Determination of the thickness of a film with (11-20) faces that yields a prescribed ionisation energy in ZnInAsSe (R3m)

The aim is an ionisation energy of 5.583 eV for ZnInAsSe (R3m), with a tolerance of 0.020 eV. The required thickness of a film with (11-20) faces is located by a series of HSE06 calculations in the unnamed code. The settings considered here are restricted to 4.2, 8.3, 12.5 and 16.7 Å.

Starting at 12.5 Å, the calculation gives 5.669 eV. As the value lies above the target and one run alone does not indicate the trend, 16.7 Å is tried next, giving 5.570 eV. The target is thus reached within the tolerance, and the search was completed after two runs.